Tuning the maximum atomic spin moment of MnFe2Ni9 (Cmmm) by pressure

Target: a maximum atomic spin moment of 3.123 μB for MnFe2Ni9 (Cmmm), with a tolerance of 0.007 μB. The setting to vary is the pressure, and the calculations use LDA in SIESTA. All structures used here come from a prior relaxation with PBEsol. We can only run the calculations at 0, 3, 6 and 9 GPa.

The search opens with a run at 0 GPa, which gives 3.171 μB. The value from the first run, made at the extreme setting, is too high. With only one direction left, we take 6 GPa next. The result is 3.104 μB.

From the last two runs, a linear estimate points to 4.3 GPa. Rounding to the nearest available setting, we run at 3 GPa and obtain 3.137 μB. The search stops here. The results for 3 GPa and 6 GPa, adjacent settings, enclose the target of 3.123 μB, but neither is close enough. We record 3 GPa, with 3.137 μB, as the closest, and estimate by linear interpolation that the target would be reached at about 4.3 GPa.